The aim is the pressure at which ZnCdTe2 (P-4m2) has a lattice parameter c of 6.3076 Å (tolerance 0.0080 Å). Runs were done with r2SCAN in GPAW 26.7.0. The setting can only take the values 0, 1.5, 3 and 4.5 GPa.

At 0 GPa the result is 6.3685 Å.
Current result: too high. Pressure usually shortens the lattice parameters, so the correction points one way, and 3 GPa is the next run. It gives 6.2581 Å.
Fitting a line through the last two results puts the target near 1.7 GPa. I ran the nearest setting, 1.5 GPa: 6.3090 Å.
That is close enough to 6.3076 Å to be within the tolerance, so no further runs are needed.

For reference, here are the runs in the sequence they were done.

```
pressure (GPa)   c (Å)
0               6.3685
3               6.2581
1.5             6.3090
```